The task is to identify which of 10 crystals of space group Pmn2_1 has a volume per atom of 21.298 Å³ within 0.300 Å³. Candidates are calculated one after another with MACE-MPA-0, using MACE. The following table gives the known mean atomic mass of each candidate.

| candidate | mean atomic mass (u) |
|---|---|
| Zr2SiPb | 104 |
| ZrNiSi2 | 52 |
| PdPtSi2 | 89 |
| NbRuO4 | 43 |
| ZrCoSi2 | 52 |
| HfSnO4 | 60 |
| CoNiB2 | 35 |
| GaHO2 | 26 |
| MgSnO2 | 44 |
| MnCoTeC | 63 |

Earlier results for crystals of space group Pmn2_1 show that those with a higher mean atomic mass mostly have a larger volume per atom. This was used to guide the choice of candidates.

1. A first calculation is performed for ZrNiSi2 and yields a volume per atom of 14.284 Å³.
2. This result is too low, so a crystal with a higher mean atomic mass is taken next: PdPtSi2, with a mean atomic mass of 89 u. It gives 14.953 Å³.
3. As the value falls short of the target, a candidate with a higher mean atomic mass is chosen, namely Zr2SiPb (104 u), which yields 21.426 Å³.

The search ends with Zr2SiPb, for which 21.426 Å³ is obtained, meeting the target of 21.298 Å³.